# Searching crystals of space group P3m1 that contain arsenic for a target minimum optical phonon frequency

The task is to find, among 8 crystals of space group P3m1 that contain arsenic, a crystal with a minimum optical phonon frequency of 42 cm⁻¹, to within 1 cm⁻¹, calculating one candidate at a time with PET-OMAD-S in UPET. We already know the mean atomic mass of all the candidates:

| candidate | mean atomic mass (u) |
|---|---|
| AlIn2As3 | 80.23 |
| In6As5P | 91.21 |
| In3SbAsP | 95.35 |
| Ga3In3As2N4 | 63.29 |
| Al5GaAs2N4 | 34.21 |
| Ga3In2AuAs6 | 90.44 |
| MgSiAs2 | 50.56 |
| Al4Sb3As | 68.52 |

Earlier results for crystals of space group P3m1 that contain arsenic show that a higher mean atomic mass mostly goes with a lower minimum optical phonon frequency, and we use that to pick the next candidate. Beginning with In3SbAsP, we get a minimum optical phonon frequency of 33 cm⁻¹. The value is too low. The next choice is therefore AlIn2As3, which has a lower mean atomic mass of 80.23 u, and its result is 38 cm⁻¹. A straight line through the last two results puts the target at a mean atomic mass of about 68.13 u. Among the candidates left, Al4Sb3As comes nearest with 68.52 u, and it gives 42 cm⁻¹. So this is the crystal we were looking for.